At what biaxial strain in the (0001) plane is the minimum direct gap of AlN (wurtzite) 3.889 eV, to within 0.040 eV? We find out with PBEsol calculations in VASP 6.6.1. Runs are possible only at -1.2, 0, +1.2 and +2.4 %.

Starting at 0 %, the calculation returns 4.112 eV. That is too high. One run does not show which way to go, so a second run follows at -1.2 %. It gives 4.360 eV. The last two runs, joined by a straight line, point to about +1.1 %. The next run, at +1.2 %, the nearest available setting, gives 3.866 eV. This lies within the tolerance, so the search ends after three runs.